We have been determining, by calculation with PBEsol in the unnamed code, which strain along [001] under uniaxial stress gives Li2O (antifluorite) a mean nearest-neighbour distance of 1.984 Å to within 0.001 Å. The calculations could only be carried out at 0, +1.5, +3 and +4.5 %, so the answer has to be read from these settings.

We began at +4.5 % and obtained 2.010 Å. Since stretching a crystal usually moves its atoms apart, and the value found so far was too high, the search shifted to +1.5 %, where the result was 1.992 Å.

Drawing a straight line through the two most recent results puts the target near +0.2 %. We therefore chose 0 %, which is as close as the settings allow, and found 1.983 Å. The result matches the target of 1.984 Å within the tolerance, and with three runs made the search was finished.